Which of the 12 crystals of space group P4/mmm has a longitudinal speed of sound of 6.83 km/s, within 0.10 km/s? To answer this, candidates were calculated one after another with MACE-MPA-0 in MACE 0.3.16. Values of mean nearest-neighbour distance for each candidate, taken from earlier calculations, are listed below.

```
candidate,mean nearest-neighbour distance (Å)
SrNb2PbO6,2.2098
Sr3Nb2SnO9,2.2111
Ba2ZrHfO6,2.2814
MgSnS2,2.7869
TiCo2W,2.5712
Sc2AlCo,2.7704
RbLaRu2O6,2.1495
TiVC2,2.1160
HfAl2SnO6,1.9952
Ni2PdPt,2.6301
Al5CoRu4,2.5759
YTiAl2O6,1.9807
```

Among crystals of space group P4/mmm, earlier results show that a larger mean nearest-neighbour distance generally goes with a lower longitudinal speed of sound. This trend guided the choice of candidates. Sc2AlCo was calculated first, with a longitudinal speed of sound of 6.01 km/s. The result lies below the target. The next candidate, Ni2PdPt, has a smaller mean nearest-neighbour distance (2.6301 Å) and gave 4.85 km/s. Ni2PdPt did not follow the expected trend and moved the result away from the target. Since the mean nearest-neighbour distance evidently does not account for everything, further candidates were calculated. To raise the value, a candidate with a smaller mean nearest-neighbour distance was selected. Ba2ZrHfO6, with 2.2814 Å, gave 6.26 km/s. Fitting a straight line to the last two results suggests a mean nearest-neighbour distance of roughly 2.1404 Å. RbLaRu2O6, at 2.1495 Å, is the closest of the candidates left and gave 6.08 km/s. Contrary to the rule of thumb, the value for RbLaRu2O6 lies further from the target, so the mean nearest-neighbour distance is not all that matters. The search was continued. Since the value was too low, HfAl2SnO6 was calculated next, its mean nearest-neighbour distance of 1.9952 Å being smaller. The result was 6.92 km/s. As the value lies within the tolerance, this is the crystal sought, found after five runs.